At what pressure does the net spin moment per atom of FeCu6GeS8 (F-43m) reach 0.036 μB within 0.006 μB? Runs with PBEsol in GPAW settle this. Calculations are available only at 0, 5, 10 and 20 GPa, so the answer must be chosen from these settings.

The first run, at 0 GPa, gives 0.155 μB.

A value above the target at the extreme first setting leaves only the settings on one side. Of these, 10 GPa comes next and yields 0.082 μB.

From a linear estimate based on the last two runs, the target should lie near 16.3 GPa. The run at 20 GPa, the nearest available setting, gives 0.032 μB.

This meets the target of 0.036 μB within the tolerance, and no further runs are needed.